This search looks for the pressure at which the lattice parameter a of Ga3AlAs4 (P-43m) equals 5.541 Å, with a tolerance of 0.006 Å. The calculations are done with r2SCAN in the unnamed plane-wave code. Runs can be performed at 0, 2, 4 and 6 GPa and at no other settings.

At 2 GPa, the starting point, the result is 5.622 Å.

The value so far is too high. Since pressure usually shortens the lattice parameters, the next setting is 6 GPa. It gives 5.540 Å. With the target at 5.541 Å, the result falls within the tolerance. The search therefore stops.